The goal is a minimum direct gap of 0.484 eV, within 0.050 eV, found among 12 crystals that contain selenium. The minimum direct gap of each candidate is calculated in turn with PBEsol+D3 in GPAW. Before the calculations, each structure was relaxed with r2SCAN+D3(BJ). For guidance, here is the known mean atomic mass of each candidate.

```
candidate,mean atomic mass (u)
HgPbSe2 (R3m),141.43
In4Se3S (Cm),91.03
BiSbTeSe2 (R3m),123.26
GaIn3Se4 (Pm),91.26
ZnSnTeSe (P-6m2),97.67
BiSbTe2Se (Cm),132.98
GaIn5Te3Se3 (Cm),105.29
In4SeS3 (P1),79.30
CuSbP2Se6 (C2),72.11
AlSe (P-6m2),52.98
H16Se2C11 (P-1),10.56
GaSe (P-6m2),74.35
```

Among crystals that contain selenium, a higher mean atomic mass has mostly gone with a smaller minimum direct gap in earlier results. That guides the choice here.

1. The first candidate is GaIn5Te3Se3. Its minimum direct gap comes out at 0.272 eV.
2. That is below the target. A crystal with a lower mean atomic mass should help, so GaIn3Se4 (91.26 u) is next, giving 0.324 eV.
3. By a linear estimate, the target needs a mean atomic mass of about 48.09 u. Among the remaining crystals, AlSe is closest at 52.98 u. Its result is 1.951 eV.
4. Drawing a straight line through the last two results, the target should lie near a mean atomic mass of 87.50 u. The closest remaining candidate is In4Se3S (91.03 u), which gave 0.435 eV.

So the answer is In4Se3S, with 0.435 eV against a target of 0.484 eV.